Using SevenNet-0 in SevenNet 0.13.0, we look for the biaxial strain in the (001) plane that brings the strain normal to the plane of CaLa2S4 (I-42d) to -1.4 %, within 0.2 %. The set of possible runs is fixed: -2, -1, +1 and +2 %.

The first run, at +1 %, gives -0.7 %.

The current value is too high. It is known that a crystal that is stretched in a plane usually gets thinner across it, so +2 % is the sensible next step. The run at +2 % gives -1.4 %.

The result lies within the tolerance, which ends the search after two runs.